Among 10 crystals that contain tellurium, the aim is to find a crystal with a minimum direct gap of 0.87 eV, within 0.05 eV. Each candidate is calculated in turn, using HSE06@PBE in GPAW 26.7.0. These calculations start from structures relaxed in a preceding step with PBEsol.

The table below gives the mean atomic mass of each candidate, which is available before the search begins.

| candidate | structure | mean atomic mass (u) |
|---|---|---|
| Pb3Te2S | I4/mmm | 151.5 |
| MgZnPb3Te5 | Cm | 134.9 |
| ZnCdTeSe | Pmm2 | 96.1 |
| Pb3TeSeS | I4mm | 143.4 |
| MgCdTe2 | P-4m2 | 98.0 |
| Cd5HgTeSe5 | Cm | 107.1 |
| Sn4TeS7 | R3m | 68.9 |
| MgZnHgTe3 | P3m1 | 112.2 |
| LaInTeSe | R3m | 115.1 |
| Li5GaTeN2 | P4/mmm | 28.9 |

Since, among crystals that contain tellurium, the minimum direct gap has mostly been smaller where the mean atomic mass is higher, the workflow takes this into account when choosing the next candidate. The first calculation, for MgCdTe2, yields 2.26 eV. Since the result lies above the target, a crystal with a higher mean atomic mass is taken next: Pb3Te2S, at 151.5 u, which gives 0.45 eV. From the last two points, a linear estimate suggests a mean atomic mass of roughly 139.1 u. The candidate nearest to this is MgZnPb3Te5, with 134.9 u, and its result is 0.91 eV. With this value the crystal meets the requirement, and no further candidates need to be calculated.